## Picking from strontium-doped crystals a crystal with the right gap between filled and empty levels

I looked for one of 11 strontium-doped crystals with a gap between filled and empty levels of 1.35 eV within 0.10 eV, calculating the candidates one by one with r2SCAN+rVV10 in the unnamed code.

Earlier calculations already give us the change in volume per atom for every candidate, listed here:

```
candidate,crystal structure,defect,change in volume (%)
K3TaO8,I-42m,"Sr-doped, cell of 24 atoms",-0.8
CaHf2PbO6,Imm2,"Sr-doped, cell of 40 atoms",0.8
BaCaTi2O6,Amm2,"Sr-doped, cell of 40 atoms",-2.0
MgVO2,C2/m,"Sr-doped, cell of 32 atoms",4.9
Ba3HfTi2O9,Pmm2,"Sr-doped, cell of 30 atoms",-1.3
InSe,P-6m2,"Sr-doped, cell of 32 atoms",2.4
PbTiO3,P4mm,"Sr-doped, cell of 40 atoms",8.8
Ba2MgAs2,Cmc2_1,"Sr-doped, cell of 30 atoms",-1.0
Ba3MoO6,C2/m,"Sr-doped, cell of 40 atoms",-1.7
HfS2,CdI2 type,"Sr-doped, cell of 27 atoms",1.7
LaYO3,R32,"Sr-doped, cell of 30 atoms",1.6
```

Earlier results for strontium-doped crystals show that those with a larger change in volume per atom mostly have a smaller gap between filled and empty levels, and I used that to guide the choice.

Sr-doped Ba3MoO6 was calculated first and gave a gap between filled and empty levels of 2.39 eV.

Too high, so I moved to a crystal with a larger change in volume per atom, namely Sr-doped CaHf2PbO6 (0.8 %), which gave 3.81 eV.

So Sr-doped CaHf2PbO6 broke the rule of thumb by moving away from the target, and the change in volume per atom isn't all that matters. The search carries on from here. Being above the target, this pointed towards a larger change in volume per atom, so I took Sr-doped MgVO2 next, with a change in volume per atom of 4.9 %, and got 1.32 eV.

So this is the crystal in question, and the search ended after three runs.